Among 12 crystals of four elements, we look for a crystal whose elastic constant C44 equals 183 GPa within 7 GPa. Each candidate is calculated in turn with PET-OMAD-S in UPET. For each candidate, the mean nearest-neighbour distance is known from earlier calculations and appears in the table below.

```
candidate	mean nearest-neighbour distance (Å)
MgCdHgS3 (P3m1)	2.4879
Zr3Hf2TiN6 (P3m1)	2.2228
Ta2VMoC4 (R-3m)	2.1593
Ti2TaC2N (P-3m1)	2.1437
GaInCu2S4 (I-42m)	2.3030
Cu2HgPbTe4 (I-42m)	2.6333
TiTaAl5W (P4/mmm)	2.7365
Li2Mg3As2Se (P4/mmm)	2.6640
BaSrHf2O6 (P4/mmm)	2.2240
Al2BSb2As (P3m1)	2.3637
Zr3Hf2NbN6 (P3m1)	2.2336
AuPdSnSb (P3m1)	2.7460
```

In earlier results for crystals of four elements, the elastic constant C44 is mostly lower where the mean nearest-neighbour distance is larger. This guides which candidate we examine next. Starting with Al2BSb2As, we find an elastic constant C44 of 30 GPa. The value falls short of the target, and we choose Ti2TaC2N, whose mean nearest-neighbour distance is smaller at 2.1437 Å. It gives 199 GPa. A linear estimate from the last two points suggests a mean nearest-neighbour distance near 2.1645 Å. The closest remaining candidate is Ta2VMoC4, at 2.1593 Å, giving 202 GPa. The result for Ta2VMoC4 moves away from the target, against the rule of thumb, so mean nearest-neighbour distance alone does not determine the outcome. We continue the search. Being above the target, this points to a crystal with a larger mean nearest-neighbour distance, and BaSrHf2O6, at 2.2240 Å, yields 81 GPa. The last two results place the target at a mean nearest-neighbour distance of about 2.1695 Å on a straight line. Nearest among the remaining crystals is Zr3Hf2TiN6 (2.2228 Å), which gave 187 GPa. With this result, the search finds the crystal that matches the target of 183 GPa.